In this section, the thickness of a film with (10-10) faces was sought at which the work function of Zr3Te2S (R32) reached 3.78 eV to within 0.03 eV. The runs were made with PBE in SIESTA. Calculations could be performed at 3.7, 5.5, 7.4 and 9.2 Å, and at these settings alone.

The search began at 9.2 Å, where the value came out at 3.43 eV.

A value that was too low came from the first run, which had used the outermost setting. This left settings on a single side, and the run with 5.5 Å that came next gave 3.77 eV.

Since the value was within the tolerance, the search concluded, having required two runs in all.